**Screening crystals of space group P3m1 by mean nearest-neighbour distance**

The target was a mean nearest-neighbour distance of 2.4359 Å, within 0.0200 Å, among 12 crystals of space group P3m1. Calculations used PBE+D3 in CP2K 2026.2, one candidate at a time. Known values of the mean atomic mass for the candidates were as follows.

\begin{tabular}{lr}
\hline
candidate & mean atomic mass (u) \\
\hline
MgZn5S6 & 45.3 \\
SiC3 & 16.0 \\
Zn2TeSe & 84.3 \\
AlBSb2 & 70.3 \\
AlBP2 & 24.9 \\
ZnSiAsP & 49.8 \\
LuBiO3 & 86.4 \\
In2SbP & 95.6 \\
AlGaInP3 & 50.7 \\
ZnPbAsP & 94.6 \\
CuInS2 & 60.6 \\
Al2In4Sb3P3 & 81.0 \\
\hline
\end{tabular}

The search drew on earlier results for crystals of space group P3m1, in which a higher mean atomic mass mostly coincided with a larger mean nearest-neighbour distance.

Candidate 1, In2SbP, gave a mean nearest-neighbour distance of 2.6528 Å.

Too high. A lower mean atomic mass was sought, and AlBSb2, at 70.3 u, gave 2.4222 Å.

It matched 2.4359 Å within the tolerance, which identified it as the crystal looked for. The search took two runs.